## Matching a required mean nearest-neighbour distance within crystals that contain tellurium

We search 15 crystals that contain tellurium for a mean nearest-neighbour distance of 2.3926 Å within 0.0300 Å, running r2SCAN+rVV10 in VASP 6.6.1 on one candidate after another.

The mean atomic mass is known beforehand for each candidate:

```
candidate                   mean atomic mass (u)
Si2Te (Cmcm)                                  61
B2Te5 (I4/m)                                  94
FeBiTe3 (cubic perovskite)                   130
Ge4Te3Se (Pm)                                 94
Ga2Fe2Te5 (P-3m1)                             99
NbTe2 (P6_3/mmc)                             116
Ag2Te (P2_1/c)                               114
MgSnTe2 (P4/mmm)                             100
PbTe (rock salt)                             167
Ga2TeI2O (Pmm2)                               89
Sn4Te2Se3S3 (Pm)                              89
Mo4Te7Se (Pm)                                113
NbReTe3S (P3m1)                              116
InGeSbTe4 (Cm)                               117
TaW3Te8 (Imm2)                               146
```

Among crystals that contain tellurium, those with a higher mean atomic mass mostly have a larger mean nearest-neighbour distance, according to earlier results. We use this to choose the next candidate.

The first calculation, for Ga2Fe2Te5, returns a mean nearest-neighbour distance of 2.6559 Å. Above target. Next comes Si2Te, with a lower mean atomic mass (61 u), and the result is 2.4183 Å. This crystal meets the target of 2.3926 Å, so the search ends after two runs.